Calculations with SevenNet-0 in SevenNet were used to establish at which biaxial strain in the (001) plane the mean nearest-neighbour distance of Fe4Ni3Pt (C2/m) comes to 2.4502 Å, with a tolerance of 0.0005 Å. Runs can be carried out at 0, +0.5, +1 and +1.5 % and at no other settings.

The first setting tested was 0 %, giving 2.4524 Å. A value that was too high was obtained with the first run, which used an extreme setting. Settings on one side only are left to be tried. +1 % was run next and yielded 2.4462 Å. From a straight line through the last two points, the target is expected at approximately +0.35 %, so the nearest available setting, +0.5 %, was used next, giving 2.4500 Å. The target of 2.4502 Å is thereby met within the tolerance, and the search was stopped.